Here is how I looked for the biaxial strain in the plane normal to [001] that brings the volume per atom of V2O3 (corundum) to 10.24 Å³, within 0.03 Å³. All runs used r2SCAN in the unnamed plane-wave code. For the setting itself, the options are limited to -3.79, 0, +1.32, +1.76 and +2.47 %.

Starting at 0 %, the calculation gave 10.00 Å³. With the current value too low, and given that stretching a crystal usually gives it more volume, the sensible next step was +1.32 %. It produced 10.13 Å³. A linear estimate from the last two runs gives about +2.44 %. Running at +2.47 %, the nearest setting available, gave 10.24 Å³. With that, the target of 10.24 Å³ is met within the tolerance, and the search is done.

Below is a table of all the runs described above, in the order I made them.

```
strain (%),volume per atom (Å³)
0,10.00
1.32,10.13
2.47,10.24
```